## Screening crystals that contain germanium for a target longitudinal speed of sound

Which of 12 crystals that contain germanium has a longitudinal speed of sound of 4.60 km/s, within 0.07 km/s? We calculated the longitudinal speed of sound with PET-OMat-S in UPET, one candidate at a time.

Values of the volume per atom from earlier calculations are collected for all candidates in the following table.

| candidate | volume per atom (Å³) |
|---|---|
| CoGe (CsCl type) | 12.534 |
| GeSnTeSe (R3m) | 28.486 |
| EuPd2Ge2 (P4/nmm) | 19.654 |
| Hf3Co3SiGe2 (P-62m) | 14.926 |
| Cd3Ge3B2C2 (P-6m2) | 15.952 |
| MgCdGe2As4 (I-4) | 25.950 |
| GdFe2Ge2 (I4/mmm) | 16.492 |
| Ge8Se5S3 (C2/m) | 21.765 |
| In2GeTe (I-42d) | 34.193 |
| Hf8Al3Ge (P422) | 20.091 |
| NbGe2B (P3m1) | 17.449 |
| Si5Ge4PbC2 (Cm) | 19.018 |

The choice of candidates was guided by earlier results for crystals that contain germanium, in which a larger volume per atom mostly goes with a lower longitudinal speed of sound. The calculation for GeSnTeSe, taken first, gives 2.99 km/s. As the result falls short of the target, we turned to a crystal with a smaller volume per atom, namely Hf3Co3SiGe2 (14.926 Å³), which yields 5.03 km/s. Linear estimation from the two most recent results points to a volume per atom of about 17.784 Å³. Among the remaining crystals, NbGe2B, with 17.449 Å³, is closest and gave 4.65 km/s. This agrees with the target of 4.60 km/s within the tolerance, so this crystal is the one sought, identified after three runs.